Here it is shown how one of 13 crystals that contain selenium can be found with a minimum direct gap within 0.1 eV of 2.1 eV. Each calculation is made with G0W0@PBE in VASP and covers a single candidate. For the relaxation of the crystal structures, which was done before these calculations, r2SCAN+D3(BJ) had been used. The following table lists the mean atomic mass of each candidate, which is already known.

```
candidate   structure  mean atomic mass (u)
Al2SeS          P-3m1                    41
HfSnSe2S2       P-3m1                    87
H2SeO3             P1                    21
SnSe2       CdI2 type                    92
Ga2TeSe           R3m                    87
SiSe2            Ibam                    62
ZrHf2Se3S3       P3m1                    87
In2SeS          P-6m2                    85
Al2TeSe          P3m1                    65
Ga4TeSeS2        P3m1                    69
In4TeSeS2        P3m1                    91
W2SeS3         P2_1/m                    90
WMoSeS3            Cm                    76
```

Earlier results for crystals that contain selenium show that those with a higher mean atomic mass mostly have a smaller minimum direct gap. This is used to guide the choice of the next candidate. The calculation is first made for Ga2TeSe, giving 1.1 eV. A lower mean atomic mass should bring the value up, so WMoSeS3 is chosen, with 76 u. Its result is 2.1 eV. This result lies within the tolerance, and the search among the crystals is stopped here after two runs.